Of 11 crystals of space group P3m1, I want the one whose band gap is 0.94 eV, within 0.09 eV. Calculations with LDA in CP2K 2026.2 are done for one candidate at a time.

The following table shows the formation energy of the candidates, as obtained in earlier calculations.

```
candidate   formation energy (eV/atom)
Si11Ge                            0.00
Si5GeC4                           0.01
Si3GeO8                          −2.65
Al2InBiAs2                       −0.18
MgZn3S4                          −1.05
Ca2BiCl                          −1.53
AlGaInAs3                        −0.32
Ga3SbPN                          −0.09
AlBiS3                           −0.71
MgGeN2                           −0.66
Ga2BAs3                          −0.05
```

The choice is guided by earlier results for crystals of space group P3m1. In these, crystals with a higher formation energy mostly have a smaller band gap.

1. I start with Ga3SbPN, which gives 0.00 eV.
2. The value falls short, so I move to MgGeN2, where the formation energy is lower (−0.66 eV/atom). It gives 0.37 eV.
3. A linear estimate from the last two results gives a formation energy of about −1.54 eV/atom. The closest remaining candidate is Ca2BiCl (−1.53 eV/atom). Its result is 0.89 eV.

That matches the target of 0.94 eV, and the search stops after three runs.